# Tuning the volume per atom of ZrTiI8 (C2) through the biaxial strain in the (100) plane

The aim of this part of the work was to locate the biaxial strain in the (100) plane for which the volume per atom of ZrTiI8 (C2) equals 37.214 Å³ within a tolerance of 0.040 Å³. The calculations were carried out with SevenNet-l3i5+D3(BJ) in SevenNet. Since runs are possible only at -1.5, -1, -0.5 and 0 %, the answer is restricted to these values.

The search started from −1 %, which gives a value of 36.950 Å³.

It is known that stretching a crystal usually gives it more volume. As the current result was too low, this pointed to 0 % as the next setting, and the run there gave 37.493 Å³.

Drawing a straight line through the last two points suggests that the target is reached at roughly −0.51 %. At the nearest available setting, −0.5 %, the calculation yields 37.222 Å³.

This value lies within the tolerance, so the search was complete after three runs.